Sought is a crystal among 13 films with (100) faces whose electron affinity is 5.024 eV (within 0.080 eV). Candidates are calculated one after the other with PBEsol, using GPAW 26.7.0. From earlier calculations, the following values of band gap are available for the candidates:

```
candidate        crystal structure             film  band gap (eV)
Al2InAs3(100)                I-4m2            6.2 Å            0.2
MgGeN2(100)                 Pna2_1            5.5 Å            1.6
Si5C(100)                    I-4m2  3.6 Å, H-capped            0.8
NaLiGa2Te4(100)                I-4           13.5 Å            1.5
Zn6Te5Se(100)                   C2           19.1 Å            1.4
BaCdPF(100)                 P4/nmm            8.6 Å            1.2
KCuS2(100)                    Cmcm           10.8 Å            0.4
Si2CN4(100)                   Aea2            5.5 Å            3.6
NaCuSe(100)                 P4/nmm            8.1 Å            0.3
Ba2ZrS4(100)                I4/mmm           12.3 Å            0.8
BaIF(100)                   P4/nmm            4.6 Å            4.1
CsHF2(100)                  I4/mcm            6.1 Å            6.4
Zn2CdSeS2(100)               I-4m2            7.9 Å            1.8
```

Previous calculations on films with (100) faces mostly show a smaller electron affinity for those with a larger band gap. The search was guided accordingly. The first candidate is BaIF(100), for which 2.285 eV is obtained. The value lies below the target, and a candidate with a smaller band gap is taken: NaCuSe(100) (0.3 eV), which gives 3.178 eV. Too low a value is found, so the search moves to a smaller band gap. For Al2InAs3(100), with 0.2 eV, 4.971 eV is obtained. The target of 5.024 eV is met within the tolerance, so this crystal is the one that was looked for.